**Mn2FeCo (F-43m): biaxial strain in the (111) plane needed for a given in-plane stress**

At which biaxial strain in the (111) plane does Mn2FeCo (F-43m) have an in-plane stress of -7.524 GPa? Tolerance 0.700 GPa. Runs use MEAM in LAMMPS. The available settings are -2, -1, +1 and +2 %. Nothing in between can be run.

First run at +1 %: 3.300 GPa.
So far the value is too high. We know that more stretching needs more tensile stress. That points to -1 %, which gives -3.541 GPa.
By a straight line through the last two points, the target lies at about -2.2 %. The run at -2 %, the closest setting available, gives -7.240 GPa.
Close enough to -7.524 GPa. Search done after three runs.